Search over strain along [1-100] under uniaxial stress for Nb2Mo2Se7S (P3m1). Target volume per atom: 20.25 Å³ within 0.02 Å³. Each run is a PBE+D3(BJ) calculation in GPAW. The available settings are -1.6, -0.8, 0, +0.8 and +1.6 %. No others can be run.

The first run is at 0 %. It gives 20.06 Å³. The value so far is too low. It is known that stretching a crystal usually gives it more volume. So the next setting is +0.8 %. It gives 20.16 Å³. The last two points on a straight line give about +1.52 % for the target. The run goes to +1.6 %, the nearest option, and gives 20.25 Å³. The value is within the tolerance. The target was 20.25 Å³. Runs made: three runs.